### Search among mercury-doped crystals for a target substitution energy

This section searches 13 mercury-doped crystals for a substitution energy of 3.923 eV ± 0.200 eV. Calculations use r2SCAN in VASP 6.6.1, one candidate at a time. Earlier calculations give the following distance to the site's neighbours for each candidate.

```
candidate	crystal structure	defect	mean distance to neighbours (Å)
K2NaGaAs2	C2/c	Hg-doped, cell of 24 atoms	2.7460
AlGa2InAs4	Pm	Hg-doped, cell of 32 atoms	2.6197
CdTe	zinc blende	Hg-doped, cell of 32 atoms	2.8503
Li2GaIr	F-43m	Hg-doped, cell of 32 atoms	2.6809
InAgO2	R-3m	Hg-doped, cell of 28 atoms	2.3545
InAuSb2	P3m1	Hg-doped, cell of 36 atoms	2.8721
BN	zinc blende	Hg-doped, cell of 54 atoms	1.9678
Ag2O	CdI2 type	Hg-doped, cell of 27 atoms	2.3339
ScAlInN3	P3m1	Hg-doped, cell of 36 atoms	2.2514
Al6GaSbP6	R3m	Hg-doped, cell of 42 atoms	2.6420
AlAgS2	I-42d	Hg-doped, cell of 32 atoms	2.5276
NbAlRu2	Heusler	Hg-doped, cell of 32 atoms	2.7604
Ga2Au	antifluorite	Hg-doped, cell of 24 atoms	2.7758
```

In earlier results for mercury-doped crystals, distance to the site's neighbours and substitution energy mostly move in opposite directions: a larger distance to the site's neighbours means a lower substitution energy. This informs which candidate is tried. For Hg-doped InAgO2, the first candidate, the calculation gives 4.817 eV. This is too high, so a crystal with a larger distance to the site's neighbours is next: Hg-doped AlAgS2, with 2.5276 Å. It gives 3.980 eV. This is the crystal being searched for, and the search ends.